We searched among 12 crystals that contain mercury for one with a Young's modulus of 61.25 GPa, within 3.00 GPa, calculating the Young's modulus with SevenNet-0 in SevenNet for one candidate at a time.

Earlier calculations provide the volume per atom for each candidate, and these values are collected in the following table.

| candidate | structure | volume per atom (Å³) |
|---|---|---|
| MgHg2Te2S | Imm2 | 32.3 |
| Zn2HgTe2Se | P3m1 | 29.8 |
| ScHgF4 | R-3m | 14.7 |
| Zn6Hg2SeS7 | P3m1 | 22.2 |
| Zr4Cu4HgGe | Cmmm | 17.3 |
| ZnHg2Te2S | Imm2 | 30.9 |
| CoHgPb4 | I422 | 25.9 |
| Mg3HgS4 | Cm | 24.1 |
| MgHg7O8 | P3m1 | 17.6 |
| MgHgBi | half-Heusler | 28.8 |
| Li4HgGeO4 | C2/m | 11.3 |
| Nb3Hg | Pm-3n | 18.7 |

Earlier results for crystals that contain mercury link a larger volume per atom to a lower Young's modulus in most cases, and this tendency served as a guide in choosing among them.

The search started with Nb3Hg, whose Young's modulus comes out as 120.22 GPa.

The value exceeds the target, and we therefore selected ZnHg2Te2S, whose volume per atom of 30.9 Å³ is larger. Its calculation gives 26.51 GPa.

Going by a linear estimate through the last two results, the target lies at a volume per atom near 26.4 Å³. Among the remaining crystals, CoHgPb4 is closest with 25.9 Å³, and it gives 17.13 GPa.

The result for CoHgPb4 did not follow the expected trend and moved away from the target, a reminder that the volume per atom is not all that matters. The search went on from there. As the value lies below the target, the search continued with Zn6Hg2SeS7, which has a smaller volume per atom of 22.2 Å³ and gives 61.96 GPa.

This candidate is accordingly the crystal in question, which brought the search to an end.